The share of Te replaced by Se at which Bi2Te3 (R-3m) reaches a target volume per atom

To find the share of Te replaced by Se giving Bi2Te3 (R-3m) a volume per atom of 28.0 Å³ (tolerance 0.3 Å³), a series of PBE+D3(BJ) calculations was carried out in the unnamed plane-wave code. Results can only be obtained for 0, 16.7, 50, 83.3 and 100 %.

The initial calculation, at 83.3 %, returns 29.0 Å³. The result exceeds the target, and a second point is needed to see which way to go. At 50 % the value is 30.8 Å³. Reversing direction, the next run at 100 % gives 28.1 Å³. That is close enough to the target of 28.0 Å³, and the search stops after three runs.

Below is the full set of runs, listed in the order performed.

```
share replaced (%)	volume per atom (Å³)
83.3	29.0
50	30.8
100	28.1
```